We seek the biaxial strain in the (001) plane that brings the strain normal to the plane of NiCu4Ag2Pt (P4/mmm) to -3.5 %. The tolerance is 0.4 %. Calculations use PBEsol in the unnamed code. Calculations are available only at -2.4, -1.2, +1.2 and +2.4 %.

At -1.2 %, the result is 1.9 %. Because a crystal that is stretched in a plane usually gets thinner across it, a result that is too high points to +2.4 %. That setting gives -3.3 %. This value is close enough to -3.5 %. The search is complete after two runs.